Which of 10 crystals of space group R-3 has a volume per atom of 12.946 Å³, to within 0.300 Å³? To answer this, the volume per atom is calculated for one candidate at a time, with PET-OMat-S in UPET 0.3.1.

The table below gives the mean atomic mass of each candidate, which is known in advance.

| candidate | mean atomic mass (u) |
|---|---|
| MgCdC2O6 | 25.67 |
| GaNiO3 | 35.28 |
| La2ScAlO6 | 44.58 |
| Li6InAuS4 | 40.14 |
| Mo6PbS8 | 69.29 |
| Zr3CN | 59.94 |
| LaFe2BiO6 | 55.56 |
| CaCrB2O6 | 20.97 |
| MnPtF6 | 45.50 |
| ZnGeO3 | 37.20 |

The choice is guided by earlier results for crystals of space group R-3, in which those with a higher mean atomic mass mostly have a larger volume per atom as well.

First, LaFe2BiO6 is calculated, giving 15.413 Å³. That is too high, so the next candidate is a crystal with a lower mean atomic mass: La2ScAlO6, whose mean atomic mass is 44.58 u. It gives 12.314 Å³. Assuming a straight line through the last two results gives an estimated mean atomic mass of 46.82 u. Of the candidates still open, MnPtF6, with 45.50 u, is closest. It gives 14.409 Å³. This brings the search to a close after three runs. The target was 12.946 Å³, and the results indicate that the wanted crystal should have a mean atomic mass between 44.58 u and 45.50 u. Since no untried candidate lies between these values, nothing further is computed. The best approach came from La2ScAlO6, at 12.314 Å³.